At which pressure does the mean nearest-neighbour distance of WSnO5 (I4mm) reach 1.8437 Å, within 0.0020 Å? I answer this with PET-OMAD-S calculations in UPET 0.3.1. I can run calculations only at the following settings: 0, 1.5, 3 and 6 GPa.

Run one, at 0 GPa: 1.8577 Å.
The value so far is too high. Since pressure usually brings the atoms closer together, I moved to 1.5 GPa, which gives 1.8523 Å.
The linear estimate from the last two runs is about 3.9 GPa. I run the closest setting, 3 GPa, and get 1.8473 Å.
That moved toward the target without reaching it. The next run is further on, at 6 GPa, and gives 1.8376 Å.
Outcome: no suitable setting. 3 GPa and 6 GPa are neighbouring settings whose results enclose 1.8437 Å, but each misses the tolerance. Best of the two is 3 GPa (1.8473 Å). By linear interpolation the target would be met at about 4.1 GPa.

Table of runs, in order of execution:

```
pressure (GPa)  mean nearest-neighbour distance (Å)
0                                            1.8577
1.5                                          1.8523
3                                            1.8473
6                                            1.8376
```